For ZnTe (P6_3mc), the biaxial strain in the (0001) plane is varied until the calculated minimum direct gap equals 1.23 eV within 0.01 eV. All runs use PBEsol in GPAW. Calculations are available only at the settings -1, 0, +1 and +2 %.

The initial run is made at 0 % and gives 1.30 eV. This is too high. A single run does not show which way the setting should move, so a second run is made at +1 %. It gives 1.23 eV. That result is within the tolerance, and the search is complete after two runs.